### Thickness of a hydrogen-capped film with (111) faces as a control on the electron affinity of Si (diamond)

We sought the thickness of a hydrogen-capped film with (111) faces at which the electron affinity of Si (diamond) reached 3.63 eV to within 0.01 eV, using HSE06 calculations in Quantum ESPRESSO. Before these calculations, the crystal structures were relaxed with PBE. Runs were possible only at 9.5, 12.6, 15.8 and 18.9 Å.

We started at 12.6 Å, which gave 3.53 eV. As the value was too low and the direction unclear, we made a second run at 9.5 Å. The result was 3.42 eV. The direction was wrong, so we turned to 15.8 Å on the opposite side. This gave 3.57 eV. The direction was right but the step too small, so we tried 18.9 Å. This gave 3.63 eV. The value was within the tolerance, which ended the search.